For Ba2ZrHfO6 (P4/mmm), at which share of O replaced by S does the volume per atom come to 20.749 Å³ within 0.500 Å³? This is settled by PBE calculations in GPAW. Runs can only be done at 0, 16.7, 50, 91.7 and 100 %. Nothing in between is available.

We begin at 100 %, which gives 25.434 Å³. Value too high on the first run, at the limit of the range. With only one side left to try, 91.7 % is the obvious next step. It returns 24.736 Å³. The last two runs, joined by a straight line, point to roughly 44.3 %. Running at 50 %, the nearest available, gives 20.405 Å³. That is within the tolerance of the target, so the search stops here after three runs.